Here's a search for the strain along [001] under uniaxial stress at which Ta3NbC4 (C2/m) has a volume per atom of 11.279 Å³ (tolerance 0.006 Å³). All runs are PBE, done in VASP 6.6.1. Only -0.5, 0, +0.5 and +1 % are available as settings for the runs, so intermediate values can't be checked directly.

The first run, at 0 %, gives 11.240 Å³. The current value is too low, and stretching a crystal usually gives it more volume. That makes +0.5 % the sensible next step. It gave 11.268 Å³. Right direction, not enough distance. Going further to +1 % gives 11.296 Å³. That's where the search stops, with no setting inside the tolerance. The target, 11.279 Å³, lies between what +0.5 % and +1 % give, and those two are neighbours. +0.5 % is the closer of the pair at 11.268 Å³, and linear interpolation puts the crossing near +0.70 %.